Among 11 crystals of space group Pc, a crystal is sought whose mean nearest-neighbour distance equals 2.5450 Å to within 0.0300 Å. Candidates are calculated one after the other with PBEsol in VASP.

The table below lists the candidates together with their mean atomic masses, which are already known.

| candidate | mean atomic mass (u) |
|---|---|
| MgCdSeS | 61.94 |
| Bi4SeS | 157.83 |
| AlGaAg2Te4 | 102.86 |
| HfWN2O2 | 70.39 |
| ZnAg2SiO4 | 46.65 |
| NaIn2AgSe4 | 84.55 |
| ZrGeO4 | 37.98 |
| Zn2SiGeN4 | 35.94 |
| TiNbO4 | 34.13 |
| Zr2TaNbC2N2 | 63.54 |
| Pd2SeS3 | 64.67 |

Among crystals of space group Pc, a higher mean atomic mass has mostly gone with a larger mean nearest-neighbour distance in earlier results, and the search makes use of this.

The search begins with HfWN2O2, which gives 1.9798 Å. With the value too low, Bi4SeS is chosen next for its higher mean atomic mass of 157.83 u. Its result is 2.8123 Å. The result lies above the target. Moving to a lower mean atomic mass, the next candidate is AlGaAg2Te4, at 102.86 u, and it gives 2.6603 Å. With the value too high, NaIn2AgSe4 is chosen next for its lower mean atomic mass of 84.55 u. Its result is 2.6172 Å. After four runs, no crystal satisfying the criterion has been found. The results obtained and the rule that directed the search indicate a mean atomic mass in the range from 70.39 u to 84.55 u for the wanted crystal. No candidate that has not yet been tried lies in this range. The nearest value recorded is 2.6172 Å, for NaIn2AgSe4.